We're looking through 12 crystals of space group I-4m2 for a formation energy of -2.0861 eV/atom, with a tolerance of 0.0800 eV/atom. The formation energy of each candidate is calculated with PBEsol in VASP as we go. Earlier calculations have the volume per atom for all the candidates, listed below.

<table>
<tr><th>candidate</th><th>volume per atom (Å³)</th></tr>
<tr><td>AlIn2As3</td><td>26.31</td></tr>
<tr><td>SrLiGaP2</td><td>19.23</td></tr>
<tr><td>TiFeO4</td><td>10.77</td></tr>
<tr><td>YFeNiSi2</td><td>14.41</td></tr>
<tr><td>VSbO4</td><td>12.45</td></tr>
<tr><td>Al2InAs3</td><td>24.55</td></tr>
<tr><td>Si5C</td><td>16.36</td></tr>
<tr><td>NbFeO4</td><td>12.12</td></tr>
<tr><td>PbBi2Te4</td><td>35.17</td></tr>
<tr><td>In2MoGeS8</td><td>37.33</td></tr>
<tr><td>LaCoAgGe2</td><td>18.50</td></tr>
<tr><td>Al3NiCu8</td><td>11.86</td></tr>
</table>

Earlier results for crystals of space group I-4m2 show that those with a larger volume per atom mostly have a higher formation energy, so we use that to choose.

The first candidate is Al2InAs3, and it gives -0.3420 eV/atom.

The value is too high. A crystal with a smaller volume per atom is taken next, Al3NiCu8 (11.86 Å³), and gives -0.2307 eV/atom.

Here the rule of thumb fails, since Al3NiCu8 ends up further from the target, so something besides the volume per atom plays a part. With the value too high, the next choice is TiFeO4, which has a smaller volume per atom of 10.77 Å³ and gives -2.1298 eV/atom.

So this is the crystal we were looking for.